The task is to find, among 10 crystals that contain strontium, one whose longitudinal speed of sound is 4.4 km/s to within 0.1 km/s. Each candidate is calculated separately with PBEsol in VASP.

We begin from earlier calculations, which give the following mean nearest-neighbour distance for the candidates.

| candidate | mean nearest-neighbour distance (Å) |
|---|---|
| SrAg2S2 (P-3m1) | 2.6713 |
| Sr2Si (Pnma) | 3.1669 |
| Sr2TiMnO6 (Fm-3m) | 2.0576 |
| Sr2CaBi2 (P-3m1) | 3.3314 |
| Sr3CdO4 (Pm-3m) | 2.5170 |
| BaSrCa2Sb2O (Imm2) | 2.7774 |
| BaSrBiCl (P4/mmm) | 3.3047 |
| SrPb3Te4 (Pm-3m) | 3.2460 |
| BaSr3Sb2O (I4mm) | 2.8896 |
| SrHf2PbO6 (Fm-3m) | 2.2208 |

Earlier results for crystals that contain strontium show that those with a larger mean nearest-neighbour distance mostly have a lower longitudinal speed of sound. This guides the choice.

The first candidate is SrPb3Te4, with a longitudinal speed of sound of 3.1 km/s. This is too low, so the next candidate should have a smaller mean nearest-neighbour distance: BaSrCa2Sb2O, with 2.7774 Å. It gives 4.0 km/s. From a straight line through the two latest results, we expect the target near a mean nearest-neighbour distance of 2.5691 Å. The nearest remaining candidate is Sr3CdO4, with 2.5170 Å, which gives 5.6 km/s. A linear estimate based on the last two results points to a mean nearest-neighbour distance of about 2.7123 Å. We take SrAg2S2, whose mean nearest-neighbour distance of 2.6713 Å is closest among those left, and get 4.2 km/s. The search therefore ends without a match. Taken together, the results so far and the rule that guided the search place the mean nearest-neighbour distance of the wanted crystal between 2.5170 Å and 2.6713 Å, yet none of the untried candidates falls in that range. The nearest value came from SrAg2S2, at 4.2 km/s. This conclusion rests on four runs.